## Finding the biaxial strain in the (111) plane that gives MgZnAl4O8 (F-43m) a chosen density

The question is which biaxial strain in the (111) plane brings the density of MgZnAl4O8 (F-43m) to 4.11 g/cm³, within 0.01 g/cm³. Runs with PBEsol in VASP are used to find it. The search is restricted to -0.75, 0, +0.75 and +1.5 %, since runs are possible at these settings alone.

A first calculation is made at 0 %. It yields 4.07 g/cm³.

It is known that stretching a crystal usually lowers its density. With the current value too low, this fixes the side on which the next setting lies. The run at -0.75 % gave 4.11 g/cm³.

The result meets the target of 4.11 g/cm³ within the tolerance. No further run is needed, and the search ends after two runs.